Searching crystals that contain titanium for a target transverse speed of sound

We sought, among 10 crystals that contain titanium, one with a transverse speed of sound of 2.044 km/s, within 0.100 km/s. The transverse speed of sound was calculated for one candidate at a time, using PBEsol in the unnamed plane-wave code.

The volume per atom of each candidate, known from earlier calculations, is listed in the following table.

<table>
<tr><th>candidate</th><th>structure</th><th>volume per atom (Å³)</th></tr>
<tr><td>Ti2AlCu</td><td>P3m1</td><td>15.11</td></tr>
<tr><td>TiNbSi4</td><td>F222</td><td>14.10</td></tr>
<tr><td>TiNbMoC2</td><td>R3m</td><td>11.91</td></tr>
<tr><td>TiAlRhRu</td><td>P4mm</td><td>13.73</td></tr>
<tr><td>HfTiSe4</td><td>P2_1</td><td>21.18</td></tr>
<tr><td>Ti2TaC2N</td><td>P-3m1</td><td>10.07</td></tr>
<tr><td>La2TiInO6</td><td>R-3</td><td>12.99</td></tr>
<tr><td>TiWN</td><td>Pmn2_1</td><td>11.82</td></tr>
<tr><td>TiAl5AgMo</td><td>P4/mmm</td><td>15.36</td></tr>
<tr><td>TiTa4Mo5</td><td>P4/mmm</td><td>16.12</td></tr>
</table>

In earlier results for crystals that contain titanium, those with a larger volume per atom were mostly found to have a lower transverse speed of sound, and the candidates were selected accordingly. With TiNbMoC2 as the first candidate, the transverse speed of sound is 4.362 km/s. Being too high, the value calls for a larger volume per atom. For HfTiSe4, with 21.18 Å³, the result is 2.055 km/s. Since its value matches the target of 2.044 km/s within the tolerance, this crystal is the one that was looked for.